Calculations with CHGNet 0.3.0 in the chgnet package show at which pressure the volume per atom of PdO2 (rutile) comes to 11.29 Å³, within 0.03 Å³. The available settings are 0, 2, 4 and 8 GPa. No others can be used.

At 8 GPa, the first run yields 10.70 Å³. The current result is too low. Because pressure lowers the volume per atom, the search turned to 4 GPa, which gave 10.93 Å³. A linear estimate from the last two runs points to about -2.3 GPa. We run the closest setting, 0 GPa, and get 11.29 Å³. The target of 11.29 Å³ is reached at 0 GPa, with 11.29 Å³.